Search for a target mean nearest-neighbour distance among crystals of space group Pmm2 that contain carbon

Using PET-OMat-S in UPET 0.3.1, I went through 10 crystals of space group Pmm2 that contain carbon one at a time to find one with a mean nearest-neighbour distance of 2.29 Å, allowing 0.01 Å. The table below gives the known mean atomic mass of each candidate.

| candidate | mean atomic mass (u) |
|---|---|
| Na2Zn2TeC | 53 |
| TiTaCN | 64 |
| SiGe4C3 | 44 |
| Nb4CN3 | 53 |
| TaVCN | 64 |
| AlC2N | 16 |
| Nb3VCN3 | 48 |
| WMoSiC | 80 |
| Si5Ge2PbC4 | 45 |
| VSiSnC | 52 |

In earlier results for crystals of space group Pmm2 that contain carbon, the mean nearest-neighbour distance was mostly larger when the mean atomic mass was higher, which I used to pick the next candidate. I started with SiGe4C3, which gave 2.06 Å. Since the value was too low, I went for TiTaCN, with a higher mean atomic mass of 64 u. It came out at 2.20 Å. Joining the last two results with a straight line gave about 77 u for the mean atomic mass needed. I picked WMoSiC (80 u), the nearest one left, and got 2.29 Å. The result was within the tolerance, so the search among the crystals ended here after three runs.